We search for the pressure that gives AgBiO2 (P4mm) a volume per atom of 14.220 Å³ within 0.060 Å³. The volume per atom is calculated with PBEsol in Quantum ESPRESSO 7.5. Only the settings 0, 1.5, 3, 4.5 and 6 GPa are available for calculation.

Starting at 0 GPa, the result is 14.922 Å³. The last result was too high. The relevant physical fact is that pressure lowers the volume per atom. Accordingly, 3 GPa was chosen next. This run gave 14.243 Å³. The target is met within the tolerance. The search ends with this run.